Search over 9 crystals that contain barium for a formation energy of -1.3416 eV/atom, within 0.0900 eV/atom. One LDA calculation per candidate, run in Quantum ESPRESSO 7.5.

Already available for all candidates is the mean atomic mass:

| candidate | structure | mean atomic mass (u) |
|---|---|---|
| BaFe2S4 | I4/m | 53.9 |
| BaNbO3 | cubic perovskite | 55.6 |
| Ba8Bi4NF | C2/m | 140.5 |
| BaAlGe | P-6m2 | 79.0 |
| Ba3NaSbO6 | R-3c | 59.3 |
| Ba4Zr3PbO12 | Im-3m | 61.1 |
| Ba2LiLaTi4O12 | I4/mmm | 40.2 |
| BaSrTa2O6 | P4/mmm | 68.3 |
| BaSrZr2O6 | Fm-3m | 50.3 |

In earlier results for crystals that contain barium, mean atomic mass and formation energy mostly rise together: a higher mean atomic mass goes with a higher formation energy. The next candidate is chosen on that basis.

BaSrTa2O6 is calculated first and gives -3.2829 eV/atom. Too low. Ba8Bi4NF, whose mean atomic mass is 140.5 u, is higher in mean atomic mass and gives -1.3194 eV/atom. This crystal is the one that was looked for, and the search ends.